This page records a search among 12 crystals of space group R3 for a volume per atom of 11.65 Å³, with a tolerance of 0.20 Å³. Each candidate is calculated in turn with PBE in VASP. For every candidate, the mean atomic mass is known in advance and is listed below.

```
candidate   mean atomic mass (u)
Al3Pd4Pb                    89.2
Al4GaInN6                   31.4
Al3Pd4Si                    66.8
Al3Pd4Sn                    78.2
Ga3Pd4Si                    82.9
Al3Pd4Ge                    72.4
Fe4Te3S5                    63.9
SrMnFeAsO6                  36.9
Co3NiSn4                    88.8
TiCr3O6                     30.0
Hf3Si3N8                    52.3
Pt4Bi7Sb                   197.1
```

Earlier results for crystals of space group R3 show that those with a higher mean atomic mass mostly have a larger volume per atom, which guides the choice.

We start with Co3NiSn4, which gives 15.95 Å³.

Too high, then, so we look for a lower mean atomic mass and pick SrMnFeAsO6 (36.9 u). The result is 12.33 Å³.

Since the value is too high, a crystal with a lower mean atomic mass comes next. That is TiCr3O6, at 30.0 u, and it yields 9.98 Å³.

Too low, then, so we look for a higher mean atomic mass and pick Al4GaInN6 (31.4 u). The result is 11.62 Å³.

The result meets the target of 11.65 Å³, so this is the crystal we wanted.